## Selection among crystals that contain sodium by shear modulus

Calculations with PET-OMAD-S in UPET 0.3.1 are used to find, among 12 crystals that contain sodium, one with a shear modulus of 17 GPa within 2 GPa. Each calculation treats a single candidate.

The mean nearest-neighbour distance of each candidate is known from earlier calculations and is listed in the following table.

```
candidate	mean nearest-neighbour distance (Å)
K4Na4Si3GeAs8 (C2)	2.716
NaC8 (Fddd)	1.569
Na4IF3 (Pm-3m)	2.712
Na2HF (P4/mmm)	2.345
NaTlSb2Se4 (C2/m)	2.868
NaLiAsPN4 (I-4)	1.825
BaNa2 (P6_3/mmc)	3.765
Na3SbSe4 (I-43m)	2.708
Na3Sc2InS6 (C2/m)	2.652
K3NaH4S4 (P1)	1.916
Na3SI (Pm-3m)	2.847
Na2HgSI (P4/mmm)	2.840
```

In earlier results for crystals that contain sodium, the mean nearest-neighbour distance and the shear modulus mostly move in opposite directions, a larger mean nearest-neighbour distance corresponding to a lower shear modulus. This trend directs the search.

The first candidate is Na3SI, whose shear modulus comes out as 12 GPa. This is too low, so a crystal with a smaller mean nearest-neighbour distance is taken next: Na4IF3, with a mean nearest-neighbour distance of 2.712 Å. It gives 16 GPa. The crystal sought has thereby been found, after two runs in total.